**Crystals that contain indium screened for a prescribed bulk modulus**

A bulk modulus of 45.9 GPa, within 4.0 GPa, is the target of this search among 13 crystals that contain indium. For each candidate, the bulk modulus is obtained from a separate MACE-MPA-0 calculation in MACE. Earlier calculations provide the mean nearest-neighbour distance for each candidate. These values are collected below.

| candidate | structure | mean nearest-neighbour distance (Å) |
|---|---|---|
| In2Ni3Bi2 | C2/m | 2.66 |
| La2ScInO6 | R3 | 2.18 |
| AlIn2SbP2 | Imm2 | 2.55 |
| AlGaIn3As5 | R3m | 2.56 |
| InAlSb2 | P-4m2 | 2.74 |
| InCuAg | I4mm | 2.79 |
| AlGaIn2O4 | P-3m1 | 2.08 |
| GaInBP3 | Cm | 2.22 |
| Al3InCd2O8 | Cm | 1.97 |
| Y3In2N5 | Immm | 2.38 |
| AlGa3InAs5 | C2 | 2.51 |
| Sc3InC | Pm-3m | 2.46 |
| AlGa2In3Sb6 | P3m1 | 2.74 |

For crystals that contain indium, it is known from earlier results that a larger mean nearest-neighbour distance is mostly accompanied by a lower bulk modulus. This trend is used to select the next candidate.

For Al3InCd2O8, the first candidate, the calculated bulk modulus is 157.6 GPa.

The last result exceeds the target. A candidate with a larger mean nearest-neighbour distance is therefore calculated: InAlSb2 (2.74 Å), which yields 46.0 GPa.

The target is thereby met within the tolerance, and this crystal is taken as the one looked for.